We search among 11 crystals that contain sodium for one with a Young's modulus of 34.45 GPa. A difference of 8.00 GPa is allowed. Each candidate is calculated in turn with MACE-MPA-0 in MACE.

The table shows the volume per atom for each candidate. These values come from earlier calculations.

| candidate | structure | volume per atom (Å³) |
|---|---|---|
| Na2SnO3 | Cmcm | 15.387 |
| Na2GeS3 | Cmc2_1 | 25.660 |
| Na2TiMoO6 | P4/mmm | 11.965 |
| Na2TeO | P31m | 23.406 |
| NaCu4SO3 | P3m1 | 12.710 |
| NaNbO3 | cubic perovskite | 12.881 |
| Na3LiNb4N8 | R-3m | 12.032 |
| Na4ZnCdS4 | I222 | 23.369 |
| NaLaSn2O6 | Pmm2 | 13.620 |
| NaAs | P4/mmm | 20.698 |
| NaLi2CuO2 | I4mm | 12.114 |

Earlier results for crystals that contain sodium show a pattern. Those with a larger volume per atom mostly have a lower Young's modulus. We use this to choose the next candidate. The search begins with NaNbO3, which gives 238.56 GPa. Too high. We need a larger volume per atom, so we take Na2GeS3 (25.660 Å³). It gives 30.02 GPa. It is within the tolerance, so the search ends with this crystal.